At what share of Ga replaced by In does the gap between filled and empty levels of AgGaS2 (I-42d) reach 0.988 eV, to within 0.010 eV? We answer this with PBEsol calculations in SIESTA. Before these calculations, the structures were relaxed using HSE06, which is not the method used for the values here. Calculations are available only at 0, 6.25, 10 and 25 %, so the answer has to be one of these settings.

Starting at 6.25 %, we find 1.123 eV. We are above the target, but one result is not enough to fix the direction. A run at 10 % gives 1.097 eV. The linear estimate from the last two runs is about 25.7 %. The nearest setting we can use is 25 %, giving 0.981 eV. Since this is within the tolerance of the target value, the search is complete after three runs.